The question here is at which pressure the band gap of WS2 (R3m) reaches 1.23 eV, within 0.01 eV. We answer it with HSE06@PBE calculations in GPAW 26.7.0. Before these calculations, the crystal structures had been relaxed with PBE+D3(BJ). Only the following settings are available for runs: 0, 0.5, 1 and 1.5 GPa.

To begin, we calculate at 1 GPa. The result is 1.27 eV. Too high so far. A second run at 0 GPa will show which direction to take, and it gives 1.35 eV. A straight line through the last two runs reaches the target at about 1.50 GPa. The nearest available setting is 1.5 GPa, which gives 1.23 eV. This meets the target within the tolerance. The search took three runs in total.